## Picking, from crystals of four elements, a crystal with a chosen effective hole mass

We are given 14 crystals of four elements and need one with an effective hole mass of 0.55 mₑ, to within 0.08 mₑ. Candidates are calculated one by one using GLLB-SC in GPAW. Structural relaxation was not part of these runs: it had been done before with PBEsol. Earlier calculations give the following values of minimum direct gap for the candidates.

```
candidate    structure  minimum direct gap (eV)
NaCNO              R3m                    8.364
Rb2SI3Br3          R3m                    1.704
Ca6AsPN2        P4/mmm                    2.329
AlGa2InP4        P-4m2                    2.396
ZnCdTeSe           R3m                    1.478
CdHgSnTe4          I-4                    0.503
LiPb2BiO6           R3                    1.946
YSc2In2N5         Immm                    2.923
Al3GaAs2P2          Pm                    2.204
Al2Ga5InN8       I-4m2                    3.022
ZrGePb2N4           Cm                    3.656
Mg2Cd4Te5Se       Pmm2                    2.139
Be2Cd4Te5Se       Pmm2                    1.858
LiTi2BiO6           R3                    4.453
```

Earlier results for crystals of four elements show that those with a larger minimum direct gap mostly have a larger effective hole mass. This guides the choice of the next candidate.

For ZnCdTeSe, the first candidate, the result is 0.22 mₑ. As the value falls short of the target, the next candidate should have a larger minimum direct gap. This is Al3GaAs2P2, at 2.204 eV, which gives 0.31 mₑ. Next, a linear estimate gives a minimum direct gap of about 4.140 eV, and LiTi2BiO6, with 4.453 eV, is the closest candidate left. It gives 2.17 mₑ. From a linear estimate, the target corresponds to a minimum direct gap near 2.494 eV. The closest remaining crystal is AlGa2InP4, at 2.396 eV, and its result is 0.28 mₑ. Drawing a straight line through the last two points suggests a minimum direct gap of roughly 2.690 eV. We take YSc2In2N5, with 2.923 eV, and obtain 0.54 mₑ. Since this crystal meets the target, the search is complete after five runs.